## Search for a chosen band gap among crystals that contain silver

Calculations with G0W0@r2SCAN in VASP 6.6.1 search 9 crystals that contain silver for a band gap of 2.275 eV, within 0.100 eV. One candidate is calculated at a time. The crystal structures had been relaxed with r2SCAN before these calculations.

The table below gives the known mean atomic mass of every candidate.

```
candidate     structure  mean atomic mass (u)
Zn2AlAgSe2S2       Fmm2                    61
Ag2Te              Cmcm                   114
Zn2AlAgSe4        I-42m                    73
Ag6AsPS8             Pm                    63
Ag2Se              Cmcm                    98
Ca2AlAgS4         I-42m                    43
Ag3AsSe4         Pmn2_1                    89
TaNbAg2O6            R3                    59
GaAg2BiS4         I-42m                    78
```

Earlier results for crystals that contain silver show that those with a higher mean atomic mass mostly have a smaller band gap. This trend guided the choice of candidates.

The search begins with Ca2AlAgS4, which gives 3.522 eV. The result is too high. The next crystal, Zn2AlAgSe4, has a higher mean atomic mass of 73 u. It yields 2.408 eV. A straight line through the two latest results points to a mean atomic mass near 77 u. GaAg2BiS4 has a mean atomic mass of 78 u, the closest among those left. The result is 1.353 eV. Of the values computed in three runs, the one for Zn2AlAgSe4 (2.408 eV) came closest. By those results and the search rule, the wanted crystal should have a mean atomic mass between 73 u and 78 u. No untried candidate falls there, so the search ends without a result.